# Screening crystals of three elements for a target band gap

The question is which of 12 crystals of three elements has a band gap of 6.07 eV, within 0.10 eV. The band gap is calculated for one candidate at a time with revPBE in FLEUR. Structural relaxation was done separately with PBEsol, and the relaxed structures were used as input. For each candidate, the mean atomic mass is already available:

| candidate | mean atomic mass (u) |
|---|---|
| MgHgS2 (P-4m2) | 72 |
| ScPb3Se4 (Pm-3m) | 123 |
| ScBiO3 (R3c) | 60 |
| PbZrO3 (cubic perovskite) | 69 |
| AlBO3 (R-3c) | 17 |
| Pb2SeS (R-3m) | 131 |
| Ga2SbP (P4/mmm) | 73 |
| Si4SnC5 (P3m1) | 29 |
| MnCoSe (half-Heusler) | 64 |
| SrMnBi2 (P4/nmm) | 140 |
| Si2SnC3 (I-4m2) | 35 |
| Zr3MoC4 (C2/m) | 52 |

For crystals of three elements, earlier results show that a higher mean atomic mass mostly goes with a smaller band gap. This was used to guide the choice. For Pb2SeS, taken as the first candidate, 0.34 eV is obtained. To bring the result up, AlBO3 was tried, having a lower mean atomic mass of 17 u. It gives 6.00 eV. This crystal is thus the one that was sought, found after two runs.